To find which of 11 crystals that contain iridium reaches a volume per atom of 15.1 Å³ within 0.1 Å³, the candidates are calculated one by one with r2SCAN in VASP. Each candidate's mean atomic mass is known in advance, as the following table shows.

```json
[
  {"candidate": "HfNiIrSi2", "structure": "Cccm", "mean atomic mass (u)": 97.1},
  {"candidate": "RhIr", "structure": "P4/mmm", "mean atomic mass (u)": 147.6},
  {"candidate": "NiIrGe", "structure": "P6_3/mmc", "mean atomic mass (u)": 107.8},
  {"candidate": "Ir3RuO8", "structure": "Immm", "mean atomic mass (u)": 67.1},
  {"candidate": "IrRu5", "structure": "R32", "mean atomic mass (u)": 116.3},
  {"candidate": "Ta3AlCo6Ir2", "structure": "Cm", "mean atomic mass (u)": 109.0},
  {"candidate": "HfIr2MoSi2", "structure": "Pmn2_1", "mean atomic mass (u)": 119.2},
  {"candidate": "CdIr4", "structure": "R-3m", "mean atomic mass (u)": 176.3},
  {"candidate": "AlIr", "structure": "R-3m", "mean atomic mass (u)": 109.6},
  {"candidate": "Zr4Ir7Ge6", "structure": "Im-3m", "mean atomic mass (u)": 126.2},
  {"candidate": "TiIr", "structure": "CsCl type", "mean atomic mass (u)": 120.0}
]
```

As earlier results for crystals that contain iridium show, those with a higher mean atomic mass tend to have a larger volume per atom, which serves as a guide in choosing candidates.

With RhIr as the first candidate, the result is 14.0 Å³. Too low a result points to a higher mean atomic mass, and CdIr4, at 176.3 u, is calculated next, yielding 15.1 Å³. With this result inside the tolerance, the search among crystals ends after two runs.